**Search among crystals of three elements for a specified volume per atom**

The question is which of 12 crystals of three elements has a volume per atom of 8.9 Å³, within 0.3 Å³. Candidates were calculated one after another with RPBE using Quantum ESPRESSO. Known values of mean atomic mass for the candidates are given in the table.

| candidate | structure | mean atomic mass (u) |
|---|---|---|
| B2PN | R3m | 17 |
| V4CN3 | Pm-3m | 32 |
| AlBN2 | P-4m2 | 16 |
| ScAlN2 | P3m1 | 25 |
| MgAl2O4 | spinel | 20 |
| GaCd3N | Pm-3m | 84 |
| Ni2AgSn | Heusler | 86 |
| Al3InN4 | P3m1 | 31 |
| GaAlN2 | P-4m2 | 31 |
| NaYO2 | I4_1/amd | 36 |
| CrMoSi2 | P2_1 | 51 |
| Sc2CdO4 | spinel | 38 |

The selection was guided by earlier results for crystals of three elements, in which a higher mean atomic mass is mostly accompanied by a larger volume per atom.

The first candidate is Al3InN4, whose volume per atom was calculated as 12.1 Å³. The target having been exceeded, AlBN2 was chosen for its lower mean atomic mass of 16 u. Its calculation gave 8.2 Å³. According to a linear estimate, a mean atomic mass of about 19 u is required. The nearest candidate left is MgAl2O4, at 20 u, which gave 9.9 Å³. This result is too high, so a candidate with a lower mean atomic mass was taken next: B2PN, with a mean atomic mass of 17 u. It gave 8.9 Å³. This crystal is thus the one that was looked for, and no further candidates were calculated.